A search over crystals that contain lead for a given minimum direct gap

The task is to pick out, from 9 crystals that contain lead, a crystal whose minimum direct gap is 2.678 eV within 0.070 eV. Each candidate is calculated in turn with vdW-DF-C09, using SIESTA 5.4.2. The relaxation of the structures was done separately, with PBEsol, before these calculations. Here are the candidates with their mean atomic masses, which are known in advance:

| candidate | structure | mean atomic mass (u) |
|---|---|---|
| BaZr2PbO6 | P4/mmm | 62.3 |
| CdPbSb4O12 | P-31m | 55.5 |
| CsPbF3 | cubic perovskite | 79.4 |
| CsPbBr3 | cubic perovskite | 116.0 |
| Sr2ZrPbO6 | P4/m | 57.0 |
| SrZrSnPbO6 | I-4 | 60.1 |
| SrPbSb4O12 | P-31m | 54.1 |
| CsPbCl3 | cubic perovskite | 89.3 |
| CsPbI3 | cubic perovskite | 144.2 |

The choice was guided by earlier results for crystals that contain lead, where those with a higher mean atomic mass mostly had a smaller minimum direct gap. Starting with CsPbCl3, the result was 1.900 eV. That is too low, so the next candidate has a lower mean atomic mass: SrZrSnPbO6, with 60.1 u. It gave 3.306 eV. From the two latest results, a straight line suggests a mean atomic mass of roughly 73.1 u. Among the remaining candidates, CsPbF3 is closest with 79.4 u. Its result was 2.682 eV. That matches the target of 2.678 eV within the tolerance, so this is the crystal I was looking for. It took three runs to find it.